Which of 10 tantalum-doped crystals has a maximum gap near the Fermi level of 3.451 eV, within 0.100 eV? Candidates are calculated one at a time with r2SCAN in the unnamed plane-wave code. Values of the distance to the site's neighbours from earlier calculations are available for the candidates and are summarised below.

```
candidate,crystal structure,defect,mean distance to neighbours (Å)
BaSrZr2O6,I-42m,"Ta-doped, cell of 40 atoms",2.0172
ZrSiC2,P6_3mc,"Ta-doped, cell of 32 atoms",2.0473
ZnSnO3,R-3,"Ta-doped, cell of 40 atoms",2.0086
HfNb3O6,R-3,"Ta-doped, cell of 40 atoms",2.0164
Sr2Ti3O8,C2/m,"Ta-doped, cell of 26 atoms",2.0057
ZrTi3O8,Pm,"Ta-doped, cell of 24 atoms",1.9281
GaP,zinc blende,"Ta-doped, cell of 32 atoms",2.4279
InGaZnO4,R3m,"Ta-doped, cell of 28 atoms",2.0326
ZnTe,wurtzite,"Ta-doped, cell of 36 atoms",2.7359
CaF2,fluorite,"Ta-doped, cell of 24 atoms",2.2974
```

Earlier results for tantalum-doped crystals show that those with a larger distance to the site's neighbours mostly have a smaller maximum gap near the Fermi level. This was used to guide the choice.

For the first candidate, Ta-doped Sr2Ti3O8, the result is 3.171 eV.

The value is under the target. Next is Ta-doped ZrTi3O8, whose distance to the site's neighbours is smaller, at 1.9281 Å. The result is 3.518 eV.

This crystal is therefore the one that was looked for.